# Which of the crystals that contain aluminium has the Debye temperature we want

The task is to find, among 12 crystals that contain aluminium, a crystal with a Debye temperature of 1022 K, to within 20 K, calculating one candidate at a time with r2SCAN in VASP. Earlier calculations provide the mean nearest-neighbour distance for all of the candidates, collected in this table:

```
candidate            structure  mean nearest-neighbour distance (Å)
AlGaInN3                P6_3mc                                1.944
NbAl5Ni2                I4/mmm                                2.491
AlGaBiAs            I2_12_12_1                                2.542
ScAlN2                  P4/mmm                                2.156
CaAl2              cubic Laves                                2.986
AlBiO3                     R3c                                1.963
AlIn2Si3C3N3              P31m                                1.879
AlGa2P3                   P3m1                                2.361
AlGa2Ag3S6                P31m                                2.419
Al2GaSbP2                 P3m1                                2.412
Al2InAs3                  Imm2                                2.480
AlGaO3        cubic perovskite                                1.962
```

Earlier results for crystals that contain aluminium show that a larger mean nearest-neighbour distance mostly goes with a lower Debye temperature, and we use that to pick the next candidate.

We start with CaAl2, and its Debye temperature comes out as 518 K. The value is too low. The next choice is therefore ScAlN2, which has a smaller mean nearest-neighbour distance of 2.156 Å, and its result is 1015 K. This is the one we wanted, and the search ends after two runs.